The question for Ti2V2CN (C2/m) is at which biaxial strain in the (001) plane its mean nearest-neighbour distance reaches 2.000 Å, within 0.001 Å. I am answering it with PBEsol calculations in Quantum ESPRESSO 7.5. I can only run calculations at the following settings: -0.5, 0, +0.5 and +1 %.

I started at 0 %, which gives 2.006 Å.

The value so far was too high. Since stretching a crystal usually moves its atoms apart, I moved to -0.5 %, on the side this points to, and obtained 2.000 Å.

This is within the tolerance, so I stopped the search after two runs.